### A target density for GeSnC2 (R3m) and the strain along [0001] under uniaxial stress that yields it

At which strain along [0001] under uniaxial stress does the density of GeSnC2 (R3m) reach 5.912 g/cm³, within 0.006 g/cm³? We answer this with calculations using PBE in VASP. Settings in between cannot be run. The allowed settings are 0, +0.8, +1.6 and +2.4 %.

At 0 %, the first run gives 6.025 g/cm³. The result so far is too high. We know that stretching a crystal usually lowers its density. So the next run uses +0.8 %. It gives 5.986 g/cm³.

Draw a straight line through the last two results. It meets the target near +2.32 %. The closest setting we can use is +2.4 %, which gives 5.909 g/cm³. This result matches 5.912 g/cm³ within the tolerance. So the search is complete.